# Finding the pressure that gives C (diamond) the wanted minimum direct gap

The goal is a minimum direct gap of 6.948 eV for C (diamond), with a tolerance of 0.004 eV, and the setting we vary is the pressure. Each run is an HSE06@PBE calculation in GPAW. One thing to keep in mind: the structures were relaxed beforehand with a different method, r2SCAN. The set of possible runs is limited to 0, 3, 6, 9 and 12 GPa.

Our first setting is 0 GPa, and it gives 6.925 eV. So the opening run was at the edge of the range, and it gave too low a value. There is no room to go further out, which means every remaining candidate is on one side. We take 3 GPa next and get 6.947 eV. This result is within the tolerance, which ends the search.